**Finding the pressure at which SrGeO3 (cubic perovskite) has a given volume per atom**

Exercise: at which pressure does the volume per atom of SrGeO3 (cubic perovskite) reach 10.71 Å³, within 0.04 Å³? We answer this with calculations using rigid-ion Morse in LAMMPS. Only the following settings can be computed: 0, 5, 10 and 15 GPa.

We start at 0 GPa. The result is 11.22 Å³. The value so far is too high. We know that pressure lowers the volume per atom. So the next setting is 10 GPa, on the side this points to. It gives 10.73 Å³. This value is close enough to the target of 10.71 Å³. The search stops here.